We searched 12 crystals of space group Pm-3m for one with a longitudinal speed of sound of 7.7 km/s, within 0.2 km/s, calculating the longitudinal speed of sound of each candidate in turn with PBEsol in VASP 6.6.1. We started from the mean nearest-neighbour distance of the candidates, which earlier calculations had already provided, as given below.

```
candidate  mean nearest-neighbour distance (Å)
Ti3AlB                                    2.29
Ca4SeO3                                   2.58
Y3AlC                                     2.62
GaFe3N                                    2.02
CaB6                                      1.86
CaPb3S4                                   2.92
Rb3KH4                                    2.93
Na4H3F                                    2.37
La4Se3S                                   2.98
Na3LiI4                                   3.15
Y3ScS4                                    2.70
LiAg3Br4                                  2.82
```

Among crystals of space group Pm-3m, earlier results indicated that the longitudinal speed of sound was mostly lower where the mean nearest-neighbour distance was larger. The search was guided by this.

The search began with Rb3KH4. Its longitudinal speed of sound was calculated as 3.2 km/s. Since the value was too low, the next candidate had a smaller mean nearest-neighbour distance. This was GaFe3N, with a mean nearest-neighbour distance of 2.02 Å, and it gave 7.6 km/s. This crystal met the requirement, and no further candidates were checked.